Here is a search problem. Which of these 12 crystals of space group C222_1 has a band gap of 0.6 eV to within 0.1 eV? We answer it with VASP 6.6.1 at the PBEsol level, one candidate after another. Each candidate's mean atomic mass is known in advance and listed here.

```
candidate    mean atomic mass (u)
Ti2Si3Ge                     42.1
Si4GeSn                      50.6
Hg3Te2Se                    156.0
NaLiAl2S4                    26.5
Ga3SbAs2                     80.1
NaLiAl2Se4                   50.0
NaLiIn2Se4                   71.9
Ga2InSb3                    103.3
Mg2CdHg2Te5                 120.0
MgZnHgTe3                   112.2
NaLiAl2O4                    18.5
Na2CdSiO4                    31.3
```

Earlier results for crystals of space group C222_1 show that those with a higher mean atomic mass mostly have a smaller band gap. We use this to guide the choice. First up is NaLiIn2Se4, with a result of 1.5 eV. That's above the target. Next is MgZnHgTe3, whose mean atomic mass is higher at 112.2 u, and it gives 0.8 eV. From the last two results, a straight line points to a mean atomic mass of about 123.7 u. Among those left, Mg2CdHg2Te5 is closest with 120.0 u. The calculation gives 0.6 eV. This crystal meets the target, and we have found it after three runs.